# Locating the biaxial strain in the (100) plane at which CoNiCuPt (Pmmm) attains a given strain normal to the plane

The biaxial strain in the (100) plane at which the strain normal to the plane of CoNiCuPt (Pmmm) attains 1.86 %, within 0.20 %, was located by means of LDA calculations in VASP. Runs are available at -1.5, -0.75, +0.75 and +1.5 % and at no other settings.

An initial calculation at -0.75 % returned 0.92 %.

The current result was too low, and given that a crystal that is stretched in a plane usually gets thinner across it, the appropriate next setting was -1.5 %. This run returned 1.84 %. The result is within the tolerance, and no further runs were needed. In total the search took two runs.